Setting the mean nearest-neighbour distance of K2Te (antifluorite) by means of biaxial strain in the (001) plane

Runs with PET-MAD-S 1.6 in UPET 0.3.1 are used to find the biaxial strain in the (001) plane at which K2Te (antifluorite) reaches a mean nearest-neighbour distance of 3.5161 Å. A deviation of up to 0.0030 Å is accepted. Calculations are available only at -2, -1, 0, +1 and +2 %.

The first run is at 0 %. It gives 3.5304 Å. A result that is too high calls for a change of setting. The change is chosen because stretching a crystal usually moves its atoms apart. -2 % is taken next. It yields 3.5001 Å. A linear estimate gives about -0.9 %. The run is made at -1 %, as close as the settings allow. The result is 3.5147 Å. This is within the tolerance. The search ends here.